## Step by step: choosing the share of In replaced by Al for a wanted formation energy in ScIn3O6 (R3)

The task was to find the share of In replaced by Al that brought the formation energy of ScIn3O6 (R3) to -2.1625 eV/atom, within 0.0600 eV/atom. Each run was a SevenNet-l3i5 calculation done in SevenNet 0.13.0. We could only run calculations at 0, 33.3, 66.7 and 100 %, so we limited the search to these settings.

At 100 %, the first calculation gave -3.0994 eV/atom. We had started at one end of the range, and the result there was already too low. Because no setting lay further out on that side, the search could only continue in the other direction. The next run used 66.7 % and returned -2.7279 eV/atom. The value moved toward the target but did not reach it. We went further to 33.3 %, which gave -2.3629 eV/atom. The last two runs defined a straight line, which met the target at about 15 %. We chose 0 % as the nearest setting, and it gave -2.0421 eV/atom. The search ended without a setting that worked. The target of -2.1625 eV/atom lay between the results for 0 % and 33.3 %, which were neighbours among the available settings, but neither result was within the tolerance. The closer one was 0 %, with -2.0421 eV/atom. A straight line between the two results reached the target at about 12 %.